This search goes through 13 crystals of space group I-4 to find one with a mean nearest-neighbour distance of 2.49 Å, within 0.01 Å. Candidates are calculated one by one with HSE06, using VASP. Below, the candidates are listed together with their mean atomic mass, which is known beforehand.

\begin{tabular}{lr}
\hline
candidate & mean atomic mass (u) \\
\hline
CoAg2SiTe4 & 102 \\
In4SeC2S & 74 \\
ZnAlCdAgS4 & 55 \\
AlGaAu2Se4 & 101 \\
Ga4Si2SeS & 56 \\
Sc2CuAgS4 & 49 \\
AlCd2CuSe4 & 79 \\
InCdAgSiSe4 & 85 \\
InB4Sb4P & 68 \\
AlGaCu2Se4 & 67 \\
AlGaAg2Se4 & 79 \\
ZnCdSn2Sb4 & 113 \\
BeCdGe2As4 & 71 \\
\hline
\end{tabular}

The choice is guided by earlier results for crystals of space group I-4. In these, the crystals with a higher mean atomic mass mostly also have a larger mean nearest-neighbour distance.

We start with In4SeC2S, which gives 2.30 Å.

Too low. Following the rule of thumb, we pick AlGaAu2Se4, with a higher mean atomic mass of 101 u. The result is 2.46 Å.

Linear estimate from the last two results: mean atomic mass about 106 u. The nearest remaining candidate, CoAg2SiTe4 at 102 u, gives 2.61 Å.

No crystal was found. To see why the search stops, compare two facts. First, the results so far and the search rule require a mean atomic mass between 101 u and 102 u. Second, none of the candidates not yet tried lies in that range. The result nearest to the range was 2.46 Å, for AlGaAu2Se4.